### Ti2MoN3 (Immm): lattice parameter a controlled by pressure

Which pressure gives Ti2MoN3 (Immm) a lattice parameter a of 2.9651 Å, to within 0.0020 Å? r2SCAN runs in VASP 6.6.1 settle this. Only the settings 0, 4, 8 and 12 GPa are available for runs.

Starting at 0 GPa, the result is 2.9828 Å. So far the value is too high, and pressure usually shortens the lattice parameters. Hence the next run uses 4 GPa. Result: 2.9700 Å. The step helped but did not reach the target. A run further on, at 8 GPa, yields 2.9583 Å. The search ends without a match. Between 4 GPa and 8 GPa the result passes through 2.9651 Å, but neither run falls within the tolerance. 4 GPa comes closest with 2.9700 Å, and a straight line between the two results suggests about 5.7 GPa.